Among 14 crystals that contain phosphorus, we looked for a mean nearest-neighbour distance of 1.6686 Å, within 0.0400 Å. The mean nearest-neighbour distance was computed with SevenNet-l3i5 in SevenNet for one candidate at a time. The table gives the mean atomic mass, known beforehand for all candidates.

```
candidate,mean atomic mass (u)
CdGeAsP (R3m),72.73
NaZnP2HO7 (P-1),21.94
AlInP2 (P3m1),50.94
Ga5As3P2 (R3m),63.53
Ni3Sb2PCl (C2),69.43
TaNb3As2P2 (Pmm2),83.93
B2AsP (R3m),31.88
TaWMoP3 (P3m1),92.28
Mn2P (P-62m),46.95
GaPN2O (Cm),28.94
AlPO4 (P2_1),20.33
ScPO4 (I-4),23.32
MgZnPI (Pm),61.89
Ni3P2O8 (P2_1/c),28.16
```

For crystals that contain phosphorus, earlier results show that the mean nearest-neighbour distance is mostly larger where the mean atomic mass is higher. The search made use of this.

The first candidate is TaNb3As2P2. Its mean nearest-neighbour distance is 2.5869 Å. To lower the result, we chose Ni3P2O8, whose mean atomic mass is lower (28.16 u). This gives 1.6707 Å. The result lies within the tolerance. This crystal is the one sought for a target of 1.6686 Å, found after two runs.